The target is a density of 11.175 g/cm³ for Th3Ge2 (P4/mbm), with a tolerance of 0.010 g/cm³. We vary the biaxial strain in the (001) plane and compute each setting with PBEsol in the unnamed plane-wave code. The setup permits runs at -2.25, -1.5, -0.75 and 0 %. No intermediate or further settings enter the calculation.

At 0 %, the first calculation yields 10.941 g/cm³. The current value is too low. Since stretching a crystal usually lowers its density, the search moves to −1.5 %, which gives 11.097 g/cm³. Drawing a straight line through the last two results, we expect the target at about −2.25 %. The run at −2.25 %, the nearest setting, yields 11.169 g/cm³. We accept −2.25 %, which gives 11.169 g/cm³ and thus meets the target after three runs.